We determine the biaxial strain in the (010) plane at which Zr3Hf2N5 (C2/m) attains a strain normal to the plane of -0.8 % to within 0.2 %, using PBEsol in VASP 6.6.1. Runs can be carried out only at -2.4, -1.2, +1.2 and +2.4 %, with no intermediate settings.

A first calculation at -1.2 % returns 0.9 %. The value obtained so far is too high. It is known that a crystal that is stretched in a plane usually gets thinner across it, so the search moves to +2.4 % and obtains -1.7 %. A linear estimate from the last two points places the target near +1.2 %. We run the closest setting, +1.2 %, and obtain -0.9 %. This meets the target: at +1.2 %, the result is -0.9 %, after three runs.

All runs described above are listed below in the order performed.

```
strain (%)  normal strain (%)
-1.2                      0.9
2.4                      -1.7
1.2                      -0.9
```